Locating the pressure that yields a desired lattice parameter a for AlB3As2N6 (P3m1)

The aim is a lattice parameter a of 2.6355 Å (tolerance 0.0020 Å) for AlB3As2N6 (P3m1), to be reached by varying the pressure. Calculations use PBE+D3(BJ) in VASP 6.6.1. No setting other than 0, 2, 4, 6 and 8 GPa can be sampled.

The first run, at 0 GPa, gives 2.6702 Å. 4 GPa is chosen next because the value is too high and pressure usually shortens the lattice parameters. This run gives 2.6516 Å. A linear estimate from the last two points places the target near 7.5 GPa. We run the closest setting, 8 GPa, and obtain 2.6364 Å. The search is complete after three runs, since this value matches the target within the tolerance.